At which biaxial strain in the (001) plane the phonon-limited hole mobility at 300 K of AlGa2BN4 (P-42m) reaches 71 cm²/(V s), within 1 cm²/(V s), is determined below by a series of PBEsol calculations in Quantum ESPRESSO. For the mobility, the bands were fitted to HSE06 in VASP, and the electron–phonon couplings come from a GGA in Quantum ESPRESSO. The available runs are restricted to the settings 0, +0.75, +1.5 and +2.25 %.

The search starts at +2.25 %, where the result is 58 cm²/(V s). Because the initial run was made at the extreme setting and its value was too low, the search could continue in one direction only. At +1.5 % the value is 65 cm²/(V s).

A linear estimate from the last two runs places the target near +0.86 %. The closest setting available, +0.75 %, yields 71 cm²/(V s). This meets the target within the tolerance, and the search is concluded.